A target density sought across crystals that contain boron

This entry documents a search among 12 crystals that contain boron for a density of 5.8 g/cm³ (tolerance 0.3 g/cm³), evaluating candidates individually with r2SCAN in the unnamed plane-wave code. The candidates and their known mean atomic mass are as follows.

| candidate | mean atomic mass (u) |
|---|---|
| Lu2AlGaB8 (Amm2) | 44.4 |
| B2PN (Pmn2_1) | 16.7 |
| NiPdB (P4/mbm) | 58.6 |
| FeBO3 (R-3c) | 22.9 |
| FeNiB2 (Pmn2_1) | 34.0 |
| Ni2BC (P2_1/m) | 35.1 |
| MnB (I4_1/amd) | 32.9 |
| WB (I4_1/amd) | 97.3 |
| Al7BN8 (P3m1) | 19.5 |
| Ca3LiMgB3N6 (R-3m) | 19.1 |
| TiB2 (I4_1/amd) | 23.2 |
| AuBS2 (I-42d) | 68.0 |

The choice of candidate is guided by earlier results for crystals that contain boron: where the mean atomic mass is higher, the density is mostly higher as well.

1. The first calculation, for Ca3LiMgB3N6, yields 2.7 g/cm³.
2. Since the result is below target, Lu2AlGaB8 is chosen for its higher mean atomic mass of 44.4 u. It gives 7.4 g/cm³.
3. A linear estimate from the last two results places the target near a mean atomic mass of 35.8 u. The closest remaining candidate is Ni2BC, at 35.1 u, which yields 7.2 g/cm³.
4. As the result exceeds the target, the next candidate should have a lower mean atomic mass. TiB2, with 23.2 u, yields 4.5 g/cm³.
5. On a straight line through the last two points, the target corresponds to a mean atomic mass of approximately 28.9 u. The nearest remaining crystal, MnB (32.9 u), gives 6.5 g/cm³.

After five runs, the search is complete and has not found the wanted crystal. The interval from 23.2 u to 32.9 u is where its mean atomic mass is expected to lie, judging by the results so far and the search rule, yet no remaining candidate falls inside it. The value closest to the aim of 5.8 g/cm³ was 6.5 g/cm³, obtained for MnB.